Out of 9 films with (100) faces that contain boron, I looked for one with a surface energy of 2.484 J/m², within 0.100 J/m². Each candidate was calculated in turn using PBE in Quantum ESPRESSO.

Values of the mean nearest-neighbour distance from earlier calculations are available for all the candidates and are listed in the table.

| candidate | crystal structure | film | mean nearest-neighbour distance (Å) |
|---|---|---|---|
| B3AsN2(100) | C2/m | 5.4 Å | 1.5983 |
| MnCoB2(100) | Pmn2_1 | 6.0 Å | 1.9256 |
| Sr2MgB2O6(100) | C2/m | 12.0 Å | 1.6701 |
| V3B2(100) | P4/mbm | 11.5 Å | 2.0467 |
| Nb3B2(100) | P4/mbm | 9.3 Å | 2.1658 |
| TiNbB2(100) | Pmn2_1 | 4.6 Å | 2.0407 |
| FeCoB2(100) | Pmn2_1 | 7.5 Å | 1.9311 |
| YNi2B2C(100) | I4/mmm | 7.1 Å | 1.8344 |
| Mo3B2(100) | P4/mbm | 9.0 Å | 2.1223 |

In earlier results for films with (100) faces that contain boron, the mean nearest-neighbour distance and the surface energy mostly rise together, with a larger mean nearest-neighbour distance going with a higher surface energy, and this guided the choice.

I began with TiNbB2(100), which gives 3.258 J/m². As this is too high, a crystal with a smaller mean nearest-neighbour distance was needed, and MnCoB2(100), at 1.9256 Å, gives 2.940 J/m². The value is above the target, so the next candidate has a smaller mean nearest-neighbour distance. This is YNi2B2C(100) (1.8344 Å), which gives 2.143 J/m². The search therefore ended without a match. On the basis of the results so far and the rule guiding the search, the crystal being sought should have a mean nearest-neighbour distance between 1.8344 Å and 1.9256 Å, yet none of the untried candidates falls within that range. The closest result was that of YNi2B2C(100), at 2.143 J/m².